TiC (rock salt): density of states near the Fermi level against share of Ti replaced by Nb

For TiC (rock salt), the density of states near the Fermi level depends on the share of Ti replaced by Nb. This search finds the share of Ti replaced by Nb that gives a density of states near the Fermi level of 0.22 states/eV per atom, within 0.01 states/eV per atom. The calculations are done with r2SCAN in the unnamed code. The available settings are limited to 0, 25, 75 and 100 %.

The search starts at 75 %. The result is 0.33 states/eV per atom. The result lies above the target. The direction of change is not yet known. The next run, at 0 %, gives 0.14 states/eV per atom.

A linear estimate from the last two runs puts the target near 32 %. The closest setting that can be used is 25 %. It gives 0.23 states/eV per atom. This value lies within the tolerance. The search is complete after three runs.